### Screening crystals of two elements for a given effective hole mass

To find an effective hole mass of 0.702 mₑ, within 0.040 mₑ, among 8 crystals of two elements, I ran vdW-DF-cx calculations in SIESTA 5.4.2 for one candidate after another. Listed here is the band gap of each candidate, as obtained in earlier calculations.

```
candidate  structure  band gap (eV)
TiO2            Pbcn            2.6
AlN         wurtzite            4.2
CaBr2           Pnnm            4.5
BaO           P4/nmm            3.3
Ga3Ru       P4_2/mnm            0.4
GaN         wurtzite            1.8
Se2C            Pnma            2.2
Ga3Os       P4_2/mnm            0.7
```

Among crystals of two elements, a larger band gap has generally gone together with a larger effective hole mass in earlier results. The selection here is guided accordingly. Starting with Ga3Ru, the result is 0.281 mₑ. The value is too low. Moving to a larger band gap, the next candidate was Se2C, with 2.2 eV, and it gave 1.320 mₑ. A linear estimate from the last two results points to a band gap near 1.1 eV. The closest remaining candidate is Ga3Os, at 0.7 eV, which gives 0.365 mₑ. That is too low, so the next candidate should have a larger band gap: GaN, at 1.8 eV. It gave 0.442 mₑ. After four runs, the search has not found a suitable crystal. The results and the guiding rule place the wanted band gap between 1.8 eV and 2.2 eV, yet no candidate left to try lies in that interval. The nearest value came from GaN, with 0.442 mₑ.